Screening crystals that contain oxygen for a specified refractive index

The aim is to identify, among 9 crystals that contain oxygen, a crystal whose refractive index is 2.007 to within 0.030. Candidates are calculated one after another with PBE using VASP 6.6.1. The table below lists, for each candidate, the minimum direct gap obtained in earlier calculations.

| candidate | structure | minimum direct gap (eV) |
|---|---|---|
| RbTaO3 | cubic perovskite | 2.495 |
| HfSiO4 | P-42_1m | 3.151 |
| TiGe2O6 | C2 | 4.063 |
| SrTi2SnO6 | P4/mmm | 1.680 |
| ZrTiO4 | Pc | 2.885 |
| NaSr2LaTi4O12 | P-42m | 1.849 |
| Ca4P2O | I4/mmm | 1.491 |
| NbAsO4 | Cmcm | 1.421 |
| MgTi2PbO6 | I4mm | 2.652 |

Earlier results for crystals that contain oxygen show that those with a larger minimum direct gap mostly have a lower refractive index. This guides the choice of the next candidate.

SrTi2SnO6 is taken first. Its refractive index comes out as 2.754. To bring the result down, a crystal with a larger minimum direct gap is chosen, namely HfSiO4 at 3.151 eV, and it yields 2.077. As the result exceeds the target, the next candidate should have a larger minimum direct gap. TiGe2O6, with 4.063 eV, yields 1.789. After three runs, the search is complete and has not found the wanted crystal. The interval from 3.151 eV to 4.063 eV is where its minimum direct gap is expected to lie, judging by the results so far and the search rule, yet no remaining candidate falls inside it. The value closest to the aim of 2.007 was 2.077, obtained for HfSiO4.